### A crystal with a chosen effective hole mass among crystals of space group Cm

The task is to find which of 14 crystals of space group Cm has an effective hole mass of 0.266 mₑ, within 0.040 mₑ. The effective hole mass is calculated for one candidate at a time, with r2SCAN in GPAW. Before these calculations, the structures had been relaxed with PBEsol.

Earlier calculations give the band gap of each candidate. The table lists them.

```
candidate     band gap (eV)
Ga6SbAs2P3             0.74
LuGa3O6                2.88
AlGa4InN6              2.07
Li3AlGaInO6            4.05
CsGeI2Br               0.81
Al5GaAs4P2             1.79
Al2Ga4AsP5             1.78
AlGaIn2B2As6           0.45
In4AsP3                0.80
Ga3In3As2P4            0.80
Ge2Bi2Te5              0.33
Al7Ga2As6P3            1.75
AlIn3As2P2             1.11
RbGeI2Br               0.86
```

Among crystals of space group Cm, a larger band gap mostly goes with a larger effective hole mass. Earlier results show this. The choice of candidate follows from it.

A first calculation for AlGaIn2B2As6 gives 0.136 mₑ. This lies below the target. The search moves to a larger band gap. The candidate is In4AsP3 (0.80 eV), and it gives 0.138 mₑ. The value falls short. A larger band gap should help. AlIn3As2P2 has 1.11 eV and gives 0.169 mₑ. The last two results suggest, on a straight line, a band gap of about 2.08 eV. The nearest candidate still open is AlGa4InN6 (2.07 eV). Its result is 0.563 mₑ. Drawn straight through the last two results, the line meets the target near 1.35 eV in band gap. Al7Ga2As6P3 comes nearest of the rest, at 1.75 eV. The value is 0.269 mₑ. The match is found. The search ends here, after five runs.